### Setting the lattice parameter b of Sc3InN4 (C2/m) by adjusting the pressure

The task is to find the pressure at which Sc3InN4 (C2/m) has a lattice parameter b of 3.2342 Å, to within 0.0020 Å. The lattice parameter b is calculated with SevenNet-l3i5 in SevenNet. We are restricted to runs at 0, 1.5, 3, 4.5 and 6 GPa.

Starting at 1.5 GPa, we obtain 3.2259 Å.

It is known that pressure usually shortens the lattice parameters. Since the value so far is too low, this points the search toward 0 GPa, and that setting gives 3.2340 Å. No more runs are needed, since this result is within the tolerance of the target.